The aim is to find the pressure at which LaYGa2O6 (R32) has a band gap of 3.62 eV, within 0.06 eV. Method: PBE in VASP. The available settings are 0, 5, 10 and 15 GPa, and no others can be run.

The first run, at 0 GPa, gives 3.49 eV.

Starting at the extreme setting left a value that is too low. Every remaining setting lies on one side. The next run uses 5 GPa and gives 3.79 eV.

Neither neighbour is within the tolerance: 0 GPa and 5 GPa bracket 3.62 eV but both miss. Closest: 0 GPa, at 3.49 eV. A straight line between the two gives roughly 2.2 GPa.